Biaxial strain in the (0001) plane as a route to a target in-plane stress in SiGe2Sn (P3m1)

For SiGe2Sn (P3m1), we seek the biaxial strain in the (0001) plane at which the in-plane stress comes to 1.11 GPa within 0.20 GPa, using PBEsol calculations in Quantum ESPRESSO 7.5. Calculations are available only at -1.5, -0.75, +0.75 and +1.5 %, so the answer must be chosen from these settings.

A first calculation at +1.5 % yields 2.21 GPa. Because more stretching needs more tensile stress, a value that is too high calls for a move to +0.75 %. That setting gives 1.12 GPa. The target of 1.11 GPa is thereby reached within the tolerance, after two runs in total.